# Determination of the biaxial strain in the (001) plane at which Mn2SeS (P4mm) attains a prescribed maximum atomic spin moment

The biaxial strain in the (001) plane at which the maximum atomic spin moment of Mn2SeS (P4mm) attains 3.68 μB, to within 0.01 μB, is to be determined. For this purpose, calculations are carried out with LDA using SIESTA 5.4.2. Relaxation of the crystal structures had been carried out with rVV10 before the present calculations were made. The settings open to calculation are restricted to 0, +0.5, +1 and +1.5 %.

At 0 %, the first run yields 3.65 μB.
A value that is too low was obtained in the first run, which used the end point of the range of settings. The remaining settings all lie on one side of it, and +0.5 % is taken next. It gives 3.68 μB.
The tolerance is thereby met, and no further runs are needed.